# Setting the strain along [0001] under uniaxial stress to hit a target density for Nb2Mo2CN3 (P3m1)

The question was which strain along [0001] under uniaxial stress brings the density of Nb2Mo2CN3 (P3m1) to 8.71 g/cm³, give or take 0.01 g/cm³. I answered it with PBEsol runs in VASP. We can only run it at -2.4, -1.2, 0, +1.2 and +2.4 %.

The starting point was +2.4 %, which gave 8.51 g/cm³. The value is too low. From physics, stretching a crystal usually lowers its density. So the next run uses +1.2 %. The result is 8.56 g/cm³. Drawing a straight line through the last two points gives about -2.4 %. The closest I could run was -2.4 %, which gave 8.71 g/cm³. This lies within the tolerance of the target. The search took three runs.